# Identifying a crystal with a chosen work function among films with (010) faces that contain silicon

Among 10 films with (010) faces that contain silicon, the aim is a work function of 4.963 eV (tolerance 0.030 eV). Candidates are calculated one by one using LDA in VASP.

For each candidate, the mean nearest-neighbour distance is known from earlier calculations and is listed below.

| candidate | crystal structure | film | mean nearest-neighbour distance (Å) |
|---|---|---|---|
| TiSiGe(010) | Fdd2 | 4.3 Å | 2.468 |
| TaWSi(010) | – | 9 Å, Ta at the surface | 2.525 |
| W2MoSi5Ge(010) | Fmm2 | 6.8 Å | 2.521 |
| PtSi(010) | Pnma | 9.0 Å | 2.370 |
| NiPtSi2(010) | Pmc2_1 | 17.2 Å | 2.302 |
| Ti2Si3Ge(010) | – | 8 Å, Ge at the surface | 2.492 |
| TiSi2(010) | Fddd | 10.2 Å | 2.490 |
| TiSi(010) | Cmmm | 4.1 Å | 2.585 |
| TiVCo2Si2(010) | P2_1/m | 5.4 Å | 2.286 |
| TiMoSi2(010) | P2_1/m | 4.0 Å | 2.503 |

For films with (010) faces that contain silicon, a smaller work function has mostly been found together with a larger mean nearest-neighbour distance, and the selection relies on this.

Starting with TiSi2(010), we obtain a work function of 4.853 eV. This is too low, so a crystal with a smaller mean nearest-neighbour distance follows: TiSiGe(010), with 2.468 Å. It gives 4.389 eV. TiSiGe(010) departs from the rule of thumb, as its result lies further from the target. Factors beyond mean nearest-neighbour distance play a role. To raise the result, the search moves to a smaller mean nearest-neighbour distance with NiPtSi2(010) (2.302 Å), which gives 4.971 eV. This crystal meets the target of 4.963 eV within the tolerance, so the search stops here.